Question: at which volume per atom does AlPt (CsCl type) reach a pressure of -6.1 GPa, to within 1.0 GPa? The answer comes from LDA calculations run in VASP. Runs exist for 8.126, 13.977, 14.014, 14.484 and 14.774 Å³ and for no other settings.

At 8.126 Å³, the first result is 411.9 GPa. So far the result is too high. We know that a smaller volume means a higher pressure, so the search moves to 13.977 Å³. That run gives 1.2 GPa. A straight line through the last two runs reaches the target at about 14.081 Å³. The nearest available setting is 14.014 Å³, which gives 0.6 GPa. A linear estimate from the last two runs points to about 14.427 Å³. We use 14.484 Å³, the closest setting available, and get -6.0 GPa. That counts as a match for the target, and the search ends here after four runs.